### Matching a required volume per atom within crystals of three elements

The search covers 14 crystals of three elements, and ends when a candidate with a volume per atom of 29.65 Å³, within 0.90 Å³, is found. Each PBE calculation is done in GPAW.

The candidates are listed below with their mean atomic mass, which is already known.

```
candidate         mean atomic mass (u)
Hg2TeSe (R3m)                   151.94
Mn2FeCo (P4/mmm)                 56.16
WMoSi4 (P4/mmm)                  65.36
Hg4TeSe3 (P3m1)                 145.86
Ta3Nb3Si4 (Amm2)                 93.39
HfTi2N3 (I4/mmm)                 52.71
SnPb2S3 (P-3m1)                 104.88
K2PtC2 (P-3m1)                   59.46
SiGe4Pb3 (P-43m)                117.53
SrMg2Sb2 (P-3m1)                 75.95
LiAlSe2 (R3m)                    47.97
ZrGeO4 (Pc)                      37.98
LiGaSe2 (I-42d)                  58.65
BiHF2 (P4/mmm)                   62.00
```

Candidates are picked using a trend seen in earlier results for crystals of three elements, where a higher mean atomic mass mostly goes with a larger volume per atom. The first calculation, for WMoSi4, gives a volume per atom of 13.66 Å³. The result falls short of the target, so a crystal with a higher mean atomic mass is needed. Hg4TeSe3, with 145.86 u, gives 32.30 Å³. The result exceeds the target, so a crystal with a lower mean atomic mass is needed. SiGe4Pb3, with 117.53 u, gives 29.98 Å³. The target is met by SiGe4Pb3, at 29.98 Å³, after three runs.